The goal is a film height of 3.763 Å for HfSnTe2Se2 (single layer), with a tolerance of 0.002 Å. We vary the share of Se replaced by S and calculate each case with PBE in VASP. Not every setting can be computed. The runs are limited to 0, 25, 50, 75 and 100 %.

We start at 0 %. The result is 3.712 Å. The opening run, at one extreme of the settings, fell short of the target. Because of this, only settings on one side are left. We try 50 % next and obtain 3.757 Å.

We moved in the right direction, but not far enough. So we continue to 75 %, which gives 3.763 Å. This is within the tolerance of the target, so the search ends after three runs.